The question was which of 11 crystals that contain oxygen reaches a density of 7.082 g/cm³ within 0.200 g/cm³, and we answered it by calculating one candidate at a time with PBEsol in the unnamed plane-wave code.

The candidates and their known mean atomic mass are as follows.

```
candidate	structure	mean atomic mass (u)
Ba3IrO6	C2/m	70
SiGe2SnO8	P3m1	35
Sr3BPO3	P6_3/mmc	44
ScAuO2	P6_3/mmc	68
InAg3Bi2O6	C2/m	79
LiLaNb2O7	I-4m2	40
LaNbPb2S2O4	Pmm2	77
NaMgPO3	Cmcm	21
YIn3O6	Pc	53
Ta3WO8	C2/m	71
In2O3	R-3	56
```

Earlier results for crystals that contain oxygen show that those with a higher mean atomic mass mostly have a higher density, which guides the choice among these candidates. Starting with SiGe2SnO8, we obtain 2.686 g/cm³. The value is below the target, and the next candidate therefore has a higher mean atomic mass. For Ba3IrO6, with 70 u, the result is 7.084 g/cm³. With this the target of 7.082 g/cm³ is met within the tolerance, and this crystal is the answer.